A search over strain along [111] under uniaxial stress for a target uniaxial stress of MnAu2Sn (Heusler)

We determine the strain along [111] under uniaxial stress for which the uniaxial stress of MnAu2Sn (Heusler) equals 0.93 GPa within 0.10 GPa, and we do so by running PBEsol calculations in VASP. The calculations are possible at -1.5, -0.75, +0.75 and +1.5 % and at no other setting.

The first run, at -1.5 %, gives -1.50 GPa. So far the result is too low. We know that more stretching needs more tensile stress. This points to -0.75 %, which yields -0.68 GPa. The last two runs suggest, by a straight line, that the target lies at about +0.72 %. We therefore run at +0.75 %, the closest available choice, and get 0.55 GPa. A linear estimate from the last two points puts the target at about +1.21 %. The closest setting available is +1.5 %, and it yields 0.99 GPa. The result falls within the tolerance, so no further run is needed.